Among 9 films with (110) faces, we looked for a crystal with a density of states near the Fermi level of 0.71 states/eV per atom, within 0.03 states/eV per atom. Each candidate was calculated separately with optB88-vdW in SIESTA. Earlier calculations had given the mean nearest-neighbour distance for every candidate. The values were as follows.

```
candidate     crystal structure    film  mean nearest-neighbour distance (Å)
Ni3Sn4(110)                C2/m   7.6 Å                                2.569
CdAg2(110)                 Immm   9.8 Å                                2.951
IrTe2(110)                 C2/m   9.3 Å                                2.618
RhO2(110)                rutile   9.5 Å                                1.963
ZnCu(110)             CsCl type  10.3 Å                                2.543
TiMoSi2(110)             P2_1/m   9.2 Å                                2.482
CoNiCu(110)                Imm2  10.1 Å                                2.445
NiPtRu2(110)               Pmmm   6.5 Å                                2.547
YSb(110)              rock salt  13.0 Å                                3.049
```

Earlier results for films with (110) faces showed that those with a larger mean nearest-neighbour distance mostly had a lower density of states near the Fermi level, and this guided the choice of candidates.

The first candidate was CdAg2(110), whose density of states near the Fermi level came out at 0.34 states/eV per atom.

With the result too low, we chose IrTe2(110), whose mean nearest-neighbour distance of 2.618 Å was smaller. Its calculation gave 0.57 states/eV per atom.

The last two results, joined by a straight line, suggested a mean nearest-neighbour distance of about 2.415 Å. The next run was therefore for CoNiCu(110), at 2.445 Å, and gave 1.18 states/eV per atom.

Drawing a straight line through the last two results gave a mean nearest-neighbour distance of about 2.578 Å for the target. We chose Ni3Sn4(110), whose mean nearest-neighbour distance of 2.569 Å was nearest among those left, and obtained 0.70 states/eV per atom.

This crystal met the requirement, and no further candidates were checked.